Among 10 crystals that contain indium, which reaches a formation energy of -0.183 eV/atom to within 0.020 eV/atom? MACE calculations with MACE-MPA-0+D3(BJ), one candidate at a time, will tell.

The table gives the known mean atomic mass of every candidate.

```
candidate          mean atomic mass (u)
GaInS2 (R3m)                      62.17
Ta2InBiSe8 (P2)                  109.79
In4As3P (P-43m)                   89.38
Sr2In2O5 (Ima2)                   53.88
AlGa2In3N6 (P1)                   49.58
GaIn7Te4Se4 (Pm)                 106.23
GaIn4Sb5 (Imm2)                  113.78
In4SeS3 (R3m)                     79.30
ScGaIn2Sb4 (P3m1)                103.92
AlInBi2 (F-43m)                  139.94
```

In earlier results for crystals that contain indium, mean atomic masses and formation energies mostly rise together: a higher mean atomic mass, a higher formation energy. The selection follows this trend.

We start with In4SeS3 and obtain -0.578 eV/atom. Too low, so next comes a crystal with a higher mean atomic mass: In4As3P, at 89.38 u. It gives -0.183 eV/atom. The crystal fits the target -0.183 eV/atom. The search is finished.